For SrCa5 (C2/m), we search for the share of Sr replaced by Ba that brings the volume per atom to 44.5 Å³. A result within 0.1 Å³ counts as a match. The method is MACE-MPA-0, and the program is MACE 0.3.16. The runs are limited to 0, 33.3, 66.7 and 100 %.

At 66.7 %, the first run gives 45.1 Å³.

The value is too high. With only one run, we do not know which direction helps. We try 0 % next and get 44.5 Å³. That is close enough to the target of 44.5 Å³. The search stops here.